Which biaxial strain in the (0001) plane brings the volume per atom of Sb2TeSe2 (R-3m) to 29.402 Å³, within 0.030 Å³, was established by successive PBE+D3 calculations with CP2K. Only the settings 0, +1, +2 and +3 % can be examined, as the runs are restricted to these values.

Starting at 0 %, the calculation gives 28.940 Å³. It is known that stretching a crystal usually gives it more volume. As the result so far was too low, the search continued with +2 %, yielding 29.406 Å³. This is close enough to the target of 29.402 Å³, and the search ended after two runs.